Control of minimum direct gap in ZrHfPb2O6 (I4mm) by biaxial strain in the (110) plane

At what biaxial strain in the (110) plane does the minimum direct gap of ZrHfPb2O6 (I4mm) reach 3.108 eV, within 0.009 eV? Calculations with r2SCAN in VASP are used to answer this. The available settings are limited to -2, -1, 0, +1 and +2 %.

A first calculation at 0 % gives 3.064 eV. The value is below the target. Since a single run gives no direction, a second run follows at +1 %, with 3.105 eV. The result lies within the tolerance, so the search stops here.